I searched 16 crystals of two elements for a minimum direct gap of 1.66 eV, with a tolerance of 0.20 eV, calculating one candidate at a time with AM05 in VASP.

The table below lists the volume per atom of every candidate, as known from earlier calculations.

```
candidate,structure,volume per atom (Å³)
GeO2,P6_222,16.48
ZnTe,wurtzite,28.27
ZnS,P6_3mc,19.40
BeO,P4_2/mnm,7.18
SnO2,P6_3/mmc,28.83
SrC2,I4/mmm,18.80
SiGe3,P-3m1,22.00
BaC2,I4/mmm,22.62
B6P,R-3m,8.67
Al2O3,R-3,9.02
SiGe,P3m1,21.53
AlN,P6_3/mmc,9.76
TiO2,P4_2/mnm,10.40
SnO2,P6_222,22.81
MgS,wurtzite,22.72
SiO2,rutile,7.87
```

In earlier results for crystals of two elements, the ones with a larger volume per atom mostly had a smaller minimum direct gap, which is what I used here. For BeO, my first candidate, the minimum direct gap is 7.19 eV. This is too high, so a crystal with a larger volume per atom is next: SnO2 (P6_3/mmc), with 28.83 Å³. It gives 1.63 eV. So this crystal is the answer, after two runs.